**Finding the right biaxial strain in the (001) plane for a chosen volume per atom in YPbPS (P4/mmm)**

At which biaxial strain in the (001) plane does the volume per atom of YPbPS (P4/mmm) reach 25.7 Å³, within 0.1 Å³? Calculations with PBE in CP2K can answer this. Runs were possible at a fixed set of settings only. These were -1.2, 0, +1.2 and +2.4 %.

The search begins at 0 %, with a result of 24.6 Å³. The current value is too low. Here the physics helps, since stretching a crystal usually gives it more volume. The next setting is therefore +2.4 %. It gives 25.7 Å³. The target is reached, and the search ends after two runs.